The aim is to find, among 12 crystals of two elements, a crystal whose Drude plasma energy equals 9.2 eV to within 0.2 eV. Candidates are evaluated successively by rev-vdW-DF2 calculations with VASP. For each candidate, the Fermi velocity has been determined in earlier calculations. These values are collected below.

```
candidate             mean Fermi velocity (×10⁵ m/s)
PdS2 (CdI2 type)                               4.390
TaS2 (R-3m)                                    5.232
AlIr (CsCl type)                               4.376
IrTe2 (CdI2 type)                              5.708
Al2Pt (antifluorite)                           9.884
ZrN (rock salt)                               10.046
AlRu (CsCl type)                               5.475
FeSe (zinc blende)                             4.057
HfN (rock salt)                               10.728
TiN (rock salt)                                6.997
ReO3 (ReO3 type)                               8.292
IrRu2 (CdI2 type)                              5.903
```

Within crystals of two elements, a higher Fermi velocity has mostly been found together with a higher Drude plasma energy in previous results, and this observation informs which candidate is examined next.

1. Calculation of the Drude plasma energy of ReO3, the first candidate, gives 5.6 eV.
2. The value lies below the target. The next candidate, HfN, has a higher Fermi velocity of 10.728 ×10⁵ m/s and gives 9.2 eV.

This identifies the crystal sought, and no further candidates need to be examined.